This search determines the pressure that brings the volume per atom of Sr2Tl2PN (Pmmm) to 25.92 Å³, within 0.07 Å³. Calculations use PBEsol and are performed in VASP. Runs are available only at the following settings: 0, 0.5, 1 and 2 GPa.

The first run is made at 0 GPa and gives 27.20 Å³. As pressure lowers the volume per atom, a value that is too high indicates on which side to continue. The next run uses 1 GPa and yields 26.50 Å³. Assuming a linear dependence between the last two runs gives 1.83 GPa. The closest setting available, 2 GPa, yields 25.88 Å³. The tolerance is met. No further runs are made.